The search covers 14 crystals of space group P312, of which one with a shear modulus of 16.9 GPa, to within 2.0 GPa, is required. Each candidate is calculated individually with SevenNet-l3i5 in SevenNet 0.13.0. The candidates, together with their volumes per atom from earlier calculations, are listed below.

| candidate | volume per atom (Å³) |
|---|---|
| Pb2SbAs3O12 | 13.8 |
| AlInCu2O4 | 12.1 |
| MnZnTe2 | 24.2 |
| Pb2Sb3AsO12 | 14.8 |
| CrAl10W | 15.2 |
| TaAl10W | 15.7 |
| AlGaCu2O4 | 10.8 |
| BaNaVF6 | 17.3 |
| Al10WMo | 15.5 |
| MnCdTe2 | 26.7 |
| LaTiAsO6 | 12.9 |
| LiNiBrO6 | 10.8 |
| LaTiBiO6 | 14.7 |
| SrMnTeO6 | 14.0 |

For crystals of space group P312, earlier results suggest that a larger volume per atom usually accompanies a lower shear modulus, and the candidates are chosen with this in mind. The first calculation, for LaTiAsO6, gives a shear modulus of 53.0 GPa. This result is too high, so a crystal with a larger volume per atom is taken next: MnCdTe2, with a volume per atom of 26.7 Å³. It gives 10.2 GPa. A linear estimate from the last two results suggests a volume per atom of roughly 24.5 Å³. Among the candidates left, MnZnTe2 (24.2 Å³) is nearest, and its calculation yields 9.5 GPa. With MnZnTe2, the result moves away from the target, in contrast to what the rule of thumb suggests. Since the volume per atom is clearly not decisive by itself, the search is continued. Since the value falls short of the target, the next candidate should have a smaller volume per atom. The choice falls on BaNaVF6 (17.3 Å³), which gives 17.0 GPa. This crystal is therefore the one sought, and the search ends.